We ask at which pressure the mean nearest-neighbour distance of ZrTiN2 (P4/mmm) reaches 2.209 Å, within 0.001 Å. PET-MAD-S 1.6 calculations in UPET answer this. Calculations are available only at 0, 2, 4 and 8 GPa.

The first run, at 0 GPa, gives 2.221 Å. The value so far is too high. Since pressure usually brings the atoms closer together, the next run uses 4 GPa. It gives 2.209 Å. The tolerance is met, and the search ends here.